Using VASP with PBEsol, we search for the biaxial strain in its plane that gives CuF2 (single layer) an ionisation energy of 7.33 eV, accepting any result within 0.01 eV of this value. Runs are available at 0, +1, +2 and +4 % and at no other setting.

At 0 %, the starting point of the search, the result is 7.51 eV. With the first run placed at the outermost setting and its result above the target, every remaining candidate lies on one side. The next step is +1 %, and it gives 7.46 eV. A linear estimate based on the two latest runs puts the target near +3.6 %. Running at +4 %, the nearest available setting, we obtain 7.33 eV. This lies within the tolerance around the target of 7.33 eV, so the search ends here after three runs.